We want the shear strain between [0001] and [11-20] at which Y2O3 (P-3m1) has a maximum zone-centre phonon frequency without LO shift of 512.80 cm⁻¹, give or take 0.80 cm⁻¹. I used r2SCAN in the unnamed code to find it. At the moment the only settings I can compute are 0, +1.8, +3.6 and +5.4 %.

At 0 %, the first result is 503.03 cm⁻¹. My first run sat at the very end of the available settings. Its value came out too low. So the search can only move in one direction. I ran +1.8 % next. The result is 507.36 cm⁻¹. From the last two runs, a linear estimate gives about +4.1 %. The closest available choice is +3.6 %. The result there is 512.54 cm⁻¹. That is within the tolerance, so the search stops here.